Among 9 crystals of space group I4/m, we search for a formation energy of −2.04 eV/atom, with a tolerance of 0.10 eV/atom. The formation energy is calculated for one candidate after another, with PBEsol in GPAW 26.7.0.

The following table lists the mean atomic mass of the candidates, which is already known.

| candidate | mean atomic mass (u) |
|---|---|
| Sc4InN5 | 36.5 |
| Ag4TeSe5 | 95.4 |
| Ni4W | 83.7 |
| VAu4 | 167.8 |
| Ca2ScVO6 | 27.2 |
| Ni2CuPt12 | 168.1 |
| Ca2RuSnO6 | 39.6 |
| Ba2CaWO6 | 59.5 |
| CdSn4Se5 | 98.2 |

Earlier results for crystals of space group I4/m show a trend. Those with a higher mean atomic mass mostly have a higher formation energy. I used this to choose the next candidate. The search begins with VAu4. Its formation energy is −0.01 eV/atom. This is too high. So we pick a crystal with a lower mean atomic mass: Ni4W, with 83.7 u. It gives −0.13 eV/atom. Since the result is too high, we look for a lower mean atomic mass. Ca2ScVO6 has 27.2 u. Its result is −3.00 eV/atom. The last two results give a linear estimate of about 46.1 u for the mean atomic mass. Among those left, Ca2RuSnO6 is nearest, at 39.6 u. It gives −2.02 eV/atom. This result is within the tolerance, so the search is over. This is the crystal we wanted.